BaMo2Se2O11 (Cmc2_1): adjusting the biaxial strain in the (010) plane to set the volume per atom

The question is at which biaxial strain in the (010) plane the volume per atom of BaMo2Se2O11 (Cmc2_1) reaches 15.58 Å³, within 0.01 Å³. I answered it with PBEsol calculations in VASP. The set of possible settings is fixed: 0, +0.75, +1.5 and +2.25 %.

The first run, at 0 %, gives 15.32 Å³. So far the value is too low. The next setting follows from the fact that stretching a crystal usually gives it more volume, which points to +0.75 %. Its result is 15.40 Å³. From the last two runs, a linear estimate lands at about +2.44 %. At +2.25 %, the closest setting available, the result is 15.58 Å³. With this result inside the tolerance, the search is complete after three runs.